## Finding the right transverse speed of sound among crystals of space group Pmm2

Among 14 crystals of space group Pmm2, is there one whose transverse speed of sound comes to 2.15 km/s, within 0.10 km/s? The transverse speed of sound of each candidate is worked out in turn, using PBEsol in VASP 6.6.1. Here are the candidates alongside their volume per atom, as found in earlier calculations.

```json
[
  {"candidate": "ScAgTeS", "volume per atom (Å³)": 22.203},
  {"candidate": "Si3PbC4", "volume per atom (Å³)": 11.918},
  {"candidate": "Al3GaSb2As2", "volume per atom (Å³)": 25.903},
  {"candidate": "AlGa3BiSb3", "volume per atom (Å³)": 29.487},
  {"candidate": "BaHf2PbO6", "volume per atom (Å³)": 14.203},
  {"candidate": "PdIrSi2", "volume per atom (Å³)": 13.650},
  {"candidate": "BaHf2SnO6", "volume per atom (Å³)": 14.137},
  {"candidate": "Si7C", "volume per atom (Å³)": 17.153},
  {"candidate": "YSc2InN4", "volume per atom (Å³)": 12.343},
  {"candidate": "AlGaSbP", "volume per atom (Å³)": 24.336},
  {"candidate": "AlIn5As6", "volume per atom (Å³)": 27.290},
  {"candidate": "Al6Sb3AsP2", "volume per atom (Å³)": 24.981},
  {"candidate": "Al4Sb2AsP", "volume per atom (Å³)": 25.268},
  {"candidate": "MnFe3", "volume per atom (Å³)": 9.907}
]
```

For crystals of space group Pmm2, past results indicate that the volume per atom and the transverse speed of sound tend to move in opposite directions. A larger volume per atom therefore points to a lower transverse speed of sound, which informs the next choice.

First up is MnFe3: its transverse speed of sound comes out at 4.60 km/s. To bring the value down, the next choice has a larger volume per atom: Al3GaSb2As2, at 25.903 Å³, giving 2.79 km/s. Too high, so we turn to a larger volume per atom, choosing AlGa3BiSb3 (29.487 Å³), which gives 2.14 km/s. With that result, the search has found its crystal, after three runs.